Effective electron mass of crystals that contain titanium: search for a target value

Among 9 crystals that contain titanium, one with an effective electron mass of 0.551 mₑ, within 0.030 mₑ, was sought. Each candidate was calculated in turn with GLLB-SC in GPAW. Before these calculations, the structures had been relaxed with PBEsol.

Each candidate's minimum direct gap, known from previous calculations, is shown in the table below.

```
candidate              minimum direct gap (eV)
TiO2 (I4_1/amd)                            4.6
Ba2ZrTiO6 (Pmm2)                           4.8
TiO2 (P3_221)                              5.9
TiPtGe (half-Heusler)                      2.3
PbTiO3 (Amm2)                              3.7
BaSrTi2O6 (I4mm)                           3.9
Ti3GeO8 (P2/m)                             3.6
Sr2TiPbO6 (P4mm)                           2.8
TiPdSn (half-Heusler)                      1.4
```

For crystals that contain titanium, a larger minimum direct gap had mostly gone with a larger effective electron mass in earlier results, and this was used to decide which candidate to try.

The search began with Ti3GeO8, which gave 0.920 mₑ. This was too high, so a crystal with a smaller minimum direct gap came next: TiPtGe, whose minimum direct gap was 2.3 eV. It gave 0.546 mₑ. This one fell within the tolerance and was taken as the result of the search for 0.551 mₑ.